### Selecting among crystals of four elements by band gap

Which of 10 crystals of four elements has a band gap of 2.89 eV, within 0.10 eV? We answer this by calculating the band gap of one candidate after another with HSE06 in VASP 6.6.1. Prior to these calculations, the structures were relaxed with PBE. The mean atomic mass, known beforehand for all candidates, is given in the table below.

```
candidate           mean atomic mass (u)
Sr2TiSnO6 (Fm-3m)                   43.8
Na2LiSbI6 (P4/m)                    93.6
Zn3AlGaO6 (Pm)                      35.3
RbTlSn2I6 (P4/mmm)                 128.9
Si2GePbO8 (Pm)                      38.7
TiSi2SnO8 (Pm)                      29.2
Na2TiNiO4 (P2/m)                    27.1
AlGa5AsN5 (Cm)                      43.4
ScGaIn2N4 (Cmmm)                    50.0
InBSbAs (Pmm2)                      80.6
```

Earlier results for crystals of four elements show that those with a higher mean atomic mass mostly have a smaller band gap. This guides the choice of candidates.

1. We start with TiSi2SnO8, which gives 3.16 eV.
2. To lower the result, we select Zn3AlGaO6, with a higher mean atomic mass of 35.3 u. Its value is 2.94 eV.

This crystal is therefore the one sought, found after two runs.